Searching among indium-doped crystals for a crystal with a chosen substitution energy

This search looks among 12 indium-doped crystals for a substitution energy of 1.3 eV within 0.1 eV. Each candidate is calculated in turn with PBEsol in GPAW 26.7.0. Each candidate's change in volume per atom, taken from earlier calculations, appears in the following table.

\begin{tabular}{lrrr}
\hline
candidate & crystal structure & defect & change in volume (\%) \\
\hline
Si3Ge5 & Cm & In-doped, cell of 32 atoms & 1.7 \\
Cr2AlC & P6\_3/mmc & In-doped, cell of 32 atoms & 1.6 \\
V3Ge & Pm-3n & In-doped, cell of 32 atoms & 1.6 \\
Si3Ge4Sn & R3m & In-doped, cell of 32 atoms & -0.3 \\
Au & hcp & In-doped, cell of 36 atoms & 0.3 \\
ZnCd3Se4 & P-43m & In-doped, cell of 32 atoms & 2.5 \\
MgGaNi2 & Heusler & In-doped, cell of 32 atoms & 1.0 \\
Al5CuW2 & P4/mmm & In-doped, cell of 32 atoms & 1.3 \\
Sn2TeSe & R-3m & In-doped, cell of 28 atoms & -0.5 \\
Cs2SnI6 & Fm-3m & In-doped, cell of 36 atoms & -0.1 \\
Si2Sn & I-4m2 & In-doped, cell of 30 atoms & -0.1 \\
TiSi & Cmmm & In-doped, +0.8\% biaxial strain in the (010) plane, cell of 32 atoms & 1.5 \\
\hline
\end{tabular}

The choice of candidates draws on earlier results for indium-doped crystals, in which those with a larger change in volume per atom mostly show a higher substitution energy.

A first calculation on In-doped Cs2SnI6 yields 0.3 eV. Since the result is too low, In-doped Al5CuW2 is chosen next for its larger change in volume per atom of 1.3 %, and it gives 1.2 eV. With this result the crystal that was looked for has been found.